We look for the biaxial strain in the (0001) plane at which Cr2WMoN4 (P3m1) has a volume per atom of 8.955 Å³, within 0.020 Å³. All runs use SevenNet-l3i5 in SevenNet. Runs are possible only at -3, -2, -1 and 0 %.

The first run, at 0 %, gives 9.352 Å³. It is known that stretching a crystal usually gives it more volume. With the value too high, the next setting is -2 %, and it gives 9.082 Å³. A straight line through the last two results meets the target at about -2.9 %, so we run at the nearest available setting, -3 %, and get 8.952 Å³. That lies within tolerance of the target of 8.955 Å³. The search ends after three runs.